Target: a maximum zone-centre phonon frequency without LO shift of 752.6 cm⁻¹ for TiO2 (P4_2/mnm), with a tolerance of 3.0 cm⁻¹. We vary the biaxial strain in the (001) plane and calculate each case with PBEsol in VASP. The settings we can actually compute are -1.2, 0, +1.2 and +2.4 %, and no others.

The first calculation is at 0 %, and it gives 793.8 cm⁻¹. Too high, and with a single point the direction is unclear. A second run at +1.2 % gives 772.6 cm⁻¹.

A straight line through the last two runs reaches the target at about +2.3 %. The nearest available setting is +2.4 %, and it gives 751.6 cm⁻¹. The result matches 752.6 cm⁻¹ within the tolerance, which ends the search after three runs.